**Search over pressure for a given density of BaSn2PbO6 (P4/mmm)**

At which pressure does the density of BaSn2PbO6 (P4/mmm) come to 8.10 g/cm³, within 0.04 g/cm³? Calculations with PET-OMat-S in UPET 0.3.1 are used to answer this. Only the following settings can be computed: 0, 5, 10 and 15 GPa.

The search begins at 10 GPa, which gives 8.33 g/cm³. The last result is too high. Given that pressure raises the density, the search moves to 0 GPa. This setting yields 7.83 g/cm³. The linear estimate from the last two runs is about 5.4 GPa. The closest setting that can be run is 5 GPa, and it gives 8.09 g/cm³. This run is within the tolerance. No further settings are tried.